**Finding the thickness of a film with (110) faces that gives GaN (zinc blende) a chosen mean nearest-neighbour distance**

Here the thickness of a film with (110) faces serves as the setting to be tuned. The goal is a mean nearest-neighbour distance of 1.9053 Å for GaN (zinc blende), within 0.0010 Å, as calculated with PET-OMAD-S in UPET 0.3.1. Only the settings 6.4, 8, 9.7 and 11.3 Å are accessible in the calculations.

The first run, at 11.3 Å, gives 1.9134 Å.

The first run was made at an extreme setting. Its result was too high. This left only the settings on one side as candidates. The next choice was 8 Å, which gave 1.9028 Å.

The target falls between the values obtained at 8 Å and 11.3 Å. A run at 9.7 Å, which lies in between, gives 1.9056 Å.

The result meets the target of 1.9053 Å within the tolerance. No further run is needed, and the search ends after three runs.